For TiMnZnO4 (Imma), we need the strain along [001] under uniaxial stress at which its transverse strain comes to -0.31 % within 0.06 %. We find it with SevenNet-0 runs in SevenNet. Runs can only be done at -1.5, -0.75, +0.75 and +1.5 %.

A first run at -1.5 % returns 0.61 %.

Next comes +0.75 %, chosen because a crystal that is stretched in one direction usually shrinks across it and the value so far is too high. This run gives -0.29 %. Since this falls within the tolerance, no further run is needed.